# Worked exercise: setting the lattice parameter b of GaAlP2 (Pm) through the share of Al replaced by In

For GaAlP2 (Pm), the question was which share of Al replaced by In would bring the lattice parameter b to 3.952 Å, within 0.008 Å. Runs with MACE-MPA-0 in MACE 0.3.16 were made to settle it. Runs could be carried out only at 0, 25, 50, 75 and 100 %, so the search was restricted to these settings.

At 0 %, the first calculation gave 3.895 Å. With the first run at the end of the available range and its result too low, every remaining candidate lay on one side. We took 25 % next and obtained 3.934 Å. The last step went the right way but not far enough, so the next run was made further on, at 75 %. It gave 4.013 Å. Since the results at 25 % and 75 % bracketed the target, we tried 50 %, which lies between them, and obtained 3.976 Å. The runs for 25 % and 50 %, neighbours among the available settings, lay on either side of 3.952 Å. Both were outside the tolerance, so no setting was found. The nearer result was 3.934 Å for 25 %. Along a straight line between the two results, the target would have been reached at about 36 %.